### Strain along [010] under uniaxial stress as a means of setting the volume per atom of TiO2 (C2/m)

Using VASP with r2SCAN, we determine the strain along [010] under uniaxial stress at which the volume per atom of TiO2 (C2/m) comes to 11.818 Å³, allowing a tolerance of 0.007 Å³. Runs are limited to -3, -2, -1 and 0 %, and no intermediate settings are available.

The initial calculation at 0 % yields 11.952 Å³.

So far the value is too high. It is known that stretching a crystal usually gives it more volume. The search therefore moves to −2 %, which gives 11.862 Å³.

A straight line through the last two runs reaches the target at about −3.0 %. The nearest available setting is −3 %, which gives 11.821 Å³.

The result is within the tolerance of the target value, so no further runs are needed.